There are 14 crystals that contain scandium. We need one with a formation energy of -0.5916 eV/atom within 0.1000 eV/atom. Each candidate is run separately with rSCAN in GPAW.

Mean nearest-neighbour distance for each candidate, known from earlier calculations:

| candidate | structure | mean nearest-neighbour distance (Å) |
|---|---|---|
| Ca2ScTaO6 | Fm-3m | 2.1424 |
| Sc6In2O | Fm-3m | 2.4261 |
| ScCuTeS | Pmm2 | 2.4581 |
| BaCaScTaO6 | F-43m | 2.1704 |
| Sc6Al2O | Fm-3m | 2.3941 |
| ScAgF4 | R-3m | 2.1440 |
| NaScF4 | R-3m | 2.1186 |
| ScGaCu2O4 | P-3m1 | 1.8959 |
| LaScTaNbO8 | I-4 | 1.9504 |
| LaScNb2O8 | I-4 | 1.9413 |
| ScZnGe | P-62m | 2.6265 |
| ScRuGe | P-62m | 2.5950 |
| Ba2ScTaO6 | Fm-3m | 2.1946 |
| ScAlN2 | P4/mmm | 2.1505 |

Earlier results for crystals that contain scandium show that a larger mean nearest-neighbour distance mostly goes with a higher formation energy. This guides the choice. Run 1 is Ca2ScTaO6. The formation energy comes out at -3.3680 eV/atom. Too low. Next is a crystal with a larger mean nearest-neighbour distance: ScZnGe, at 2.6265 Å. It gives -0.5709 eV/atom. This crystal fits the target -0.5916 eV/atom. The search ends here, after two runs.